This search covers 13 crystals that contain phosphorus. The target minimum direct gap is 0.916 eV, with a tolerance of 0.090 eV. One candidate at a time is calculated with r2SCAN+D3(BJ)-ATM, using the unnamed plane-wave code. We already have the mean nearest-neighbour distance of each candidate from earlier calculations. The values are as follows.

| candidate | structure | mean nearest-neighbour distance (Å) |
|---|---|---|
| P4S3O3 | C2 | 1.79 |
| In7As6P | R3 | 2.61 |
| Al3AsP2 | Imm2 | 2.38 |
| KBa4P3O | I4/mcm | 2.66 |
| In4As3P | Cmm2 | 2.59 |
| Al7AsP6 | Cm | 2.37 |
| In4AsP3 | P3m1 | 2.56 |
| SrCaZn4P4 | C2/m | 2.53 |
| Al3AsP2 | P3m1 | 2.38 |
| Al5GaP6 | P31m | 2.36 |
| In7AsP6 | Cm | 2.55 |
| Sr2ZnAsP | Cmc2_1 | 2.71 |
| AlGa3As2P2 | Cm | 2.38 |

Within crystals that contain phosphorus, crystals with a larger mean nearest-neighbour distance mostly show a smaller minimum direct gap. This comes from earlier results. It guides which candidate we try. The first crystal tried is In4AsP3. The result is 0.806 eV. Since the result is too low, the next candidate has a smaller mean nearest-neighbour distance. It is In7AsP6, whose mean nearest-neighbour distance is 2.55 Å. The calculation gives 0.923 eV. The value meets the target of 0.916 eV. The search ends with this crystal.